## A target minimum direct gap among crystals of space group P2_1/c

Which of 13 crystals of space group P2_1/c has a minimum direct gap of 3.2 eV, within 0.2 eV? We calculate the minimum direct gap for one candidate at a time with HSE06@PBE in GPAW 26.7.0. All structures had been relaxed beforehand with PBE. The following table gives the known mean atomic mass for each candidate.

\begin{tabular}{lr}
\hline
candidate & mean atomic mass (u) \\
\hline
HfO2 & 70.2 \\
LuTaO4 & 70.0 \\
SnPSe3 & 77.3 \\
HfS2 & 80.9 \\
KAs2HO6 & 28.6 \\
MgSiO3 & 20.1 \\
KSb & 80.4 \\
BaPSe3 & 81.0 \\
K2SnBr6 & 75.1 \\
HfSe2 & 112.1 \\
Y2MgZrO6 & 38.9 \\
SrLiSbS3 & 52.1 \\
NaSb & 72.4 \\
\hline
\end{tabular}

Among crystals of space group P2_1/c, a higher mean atomic mass has mostly gone with a smaller minimum direct gap in earlier results. The search uses this to choose candidates.

The first candidate is HfO2. Its minimum direct gap comes out as 5.9 eV.

This is too high, so the next candidate has a higher mean atomic mass: HfSe2, with 112.1 u. It gives 1.8 eV.

We need a higher value and therefore a lower mean atomic mass. The next candidate, BaPSe3 (81.0 u), yields 3.1 eV.

With this result the target of 3.2 eV is met, and the search among the crystals is complete.